**Screening crystals that contain molybdenum by formation energy**

Which of 8 crystals that contain molybdenum has a formation energy of −0.4796 eV/atom, within 0.0300 eV/atom? We calculate the formation energy with r2SCAN in GPAW, one candidate at a time.

Each candidate already has a calculated volume per atom. The values are these:

\begin{tabular}{lrr}
\hline
candidate & structure & volume per atom (Å³) \\
\hline
MoN & NiAs type & 9.96 \\
Ga6Mo & Fm-3m & 16.92 \\
Ti2MoSiC2 & P-6m2 & 11.91 \\
AgMo & Cmme & 16.54 \\
AlMoSi & P3\_212 & 14.21 \\
NbW2Mo & Pm & 16.31 \\
RuMoCN & P6\_3mc & 10.34 \\
Ti2VMoSi8 & C222 & 13.49 \\
\hline
\end{tabular}

Earlier results on crystals that contain molybdenum guide the selection. Where the volume per atom is larger, the formation energy is mostly higher as well.

1. The search begins with AgMo, whose formation energy is 0.2708 eV/atom.
2. The value is too high. Next comes RuMoCN, with a smaller volume per atom of 10.34 Å³, and it gives 0.1741 eV/atom.
3. That is too high, so the next candidate has a smaller volume per atom: MoN, at 9.96 Å³. It gives −0.4812 eV/atom.

The value falls within the tolerance, which makes this the crystal the search looks for.